We look for the biaxial strain in the (001) plane that brings the minimum direct gap of SiGe5N8 (Pm) to 3.950 eV. A deviation of 0.020 eV is allowed. The method is HSE06@PBE, in GPAW. The crystal structures were relaxed beforehand with a different method, r2SCAN. The available settings are -1.5, -0.75, 0, +0.75 and +1.5 %, and no others.

First run: 0 %. Result: 4.042 eV.

Too high. One point cannot show the direction. We try −1.5 % and get 4.183 eV.

The last two runs give a straight line. It reaches the target at about +0.98 %. We run at +0.75 %, the nearest setting, and get 3.958 eV.

The value lies within the tolerance, so we stop.